Using GFN1-xTB in tblite, we look for the biaxial strain in the (001) plane at which In6AsP5 (Pm) reaches a volume per atom of 26.8 Å³, allowing a deviation of 0.1 Å³. Runs exist for 0, +1, +2 and +3 % and for no other settings, so the question has to be answered on this grid.

Our first run is at +3 %. It gives 27.8 Å³. As stretching a crystal usually gives it more volume, and the present value is too high, the search moves towards +2 %. With this setting we obtain 27.5 Å³. The linear estimate from the last two runs is about −0.3 %. The nearest available setting is 0 %, and there the value is 26.8 Å³. This result is close enough to the target of 26.8 Å³, and the search stops after three runs.